## Density of Si (diamond) as a function of share of Si replaced by Ge

The question is at which share of Si replaced by Ge the density of Si (diamond) reaches 5.3 g/cm³, within 0.2 g/cm³. I answered it with r2SCAN calculations in the unnamed plane-wave code. At the moment the only settings I can compute are 0, 25, 50, 75 and 100 %.

Starting at 25 %, I got 3.1 g/cm³. That is too low. One run doesn't show which way to go, so I made a second one at 50 %. It gives 3.9 g/cm³.

The linear estimate from the last two runs is about 94 %. I used 100 %, the closest setting, and got 5.3 g/cm³. That result meets the target within the tolerance. No further runs are needed.

The table below lists every run in the order it was done.

| share replaced (%) | density (g/cm³) |
|---|---|
| 25 | 3.1 |
| 50 | 3.9 |
| 100 | 5.3 |